Among 12 crystals that contain niobium, I searched for one with a mean nearest-neighbour distance of 2.826 Å, within 0.010 Å. The calculations used PBE+D3(BJ) in GPAW 26.7.0, one candidate per run. For all candidates, the mean atomic mass is known beforehand:

| candidate | structure | mean atomic mass (u) |
|---|---|---|
| Ta3NbS8 | Pmm2 | 74.4 |
| NbSeS | P-3m1 | 68.0 |
| Nb2Mo2SeS7 | P3m1 | 56.8 |
| NbWTe2S2 | P-6m2 | 99.3 |
| NbTe2 | P6_3/mmc | 116.0 |
| Hf3Nb2Te10 | P-3m1 | 133.2 |
| ScNbSe2S2 | C2/m | 60.0 |
| Ti2NbMoS8 | P-6m2 | 45.1 |
| NbWN2Cl2 | Cm | 62.6 |
| NbPtS4 | P2/m | 69.4 |
| NbSe2 | CdI2 type | 83.6 |
| NbS2 | R3m | 52.3 |

Among crystals that contain niobium, a higher mean atomic mass mostly goes with a larger mean nearest-neighbour distance. That is what earlier results show. It guided my choice here.

The search began with NbS2. That gives 2.464 Å.

This falls short. NbWTe2S2 has a higher mean atomic mass, 99.3 u, so I tried it next. It gives 2.612 Å.

That is too low. So the next candidate has a higher mean atomic mass: Hf3Nb2Te10, at 133.2 u. It gives 2.833 Å.

This is the one. The search among the crystals stops here.